### Determination of the share of Zn replaced by Mg at which ZnS (zinc blende) attains a specified lattice parameter a

For ZnS (zinc blende), runs with PBEsol in GPAW were used to locate the share of Zn replaced by Mg that gives a lattice parameter a of 5.509 Å ± 0.010 Å. Results exist for the settings 0, 25, 50, 75 and 100 % only. Intermediate settings were not computed.

Starting at 75 %, the value obtained is 5.577 Å. The value is higher than required. A second run, at 100 %, is needed to see which way it changes, and it gives 5.650 Å. A linear estimate from the last two results places the target near 52 %. The closest setting, 50 %, gives 5.504 Å. This is within the tolerance, and the search ends here.